The target is a density of 5.196 g/cm³, with a tolerance of 0.300 g/cm³, and the candidates are 15 crystals that contain phosphorus. Their density is calculated one by one with PBE in VASP. The following table gives the mean atomic mass of each candidate, which is known beforehand.

```
candidate          mean atomic mass (u)
GaIn2As2P (I-4m2)                 80.03
Al4In3As6P (Cm)                   66.64
AlGa2BP4 (Pm)                     37.64
Ba2InPO6 (P4/mmm)                 51.64
BaAu4P2 (R-3m)                   141.02
La4P2O3 (P-6m2)                   73.95
Mn4AlGaP4 (C2/m)                  44.04
AlInSbP (P3m1)                    73.63
Ga3AsP2 (C222_1)                  57.67
Ga2In2Sb3P (Pmm2)                 95.67
B6P5N (P31m)                      19.48
ZrHf3PC3 (Pmmm)                   86.71
HfVP2 (Imm2)                      72.84
Ga2B3PN4 (Imm2)                   25.89
MnFeP (P4/nmm)                    47.25
```

Earlier results suggest a useful rule for crystals that contain phosphorus: where the mean atomic mass is higher, the density is mostly higher as well. The search followed this rule in choosing candidates.

The search begins with Ga2B3PN4, for which the calculation gives 4.640 g/cm³.

With the result too low, AlGa2BP4 is chosen next for its higher mean atomic mass of 37.64 u. It gives 3.408 g/cm³.

The result for AlGa2BP4 moved away from the target, contrary to the rule of thumb, which shows that the mean atomic mass is not the only factor. The search nevertheless continues. With the result too low, Al4In3As6P is chosen next for its higher mean atomic mass of 66.64 u. It gives 4.339 g/cm³.

A linear estimate from the two most recent results places the target near a mean atomic mass of 93.33 u. Among the crystals left, Ga2In2Sb3P, with 95.67 u, is closest and yields 5.194 g/cm³.

With this result the search is complete: this crystal is the one that was looked for, and it took four runs to find it.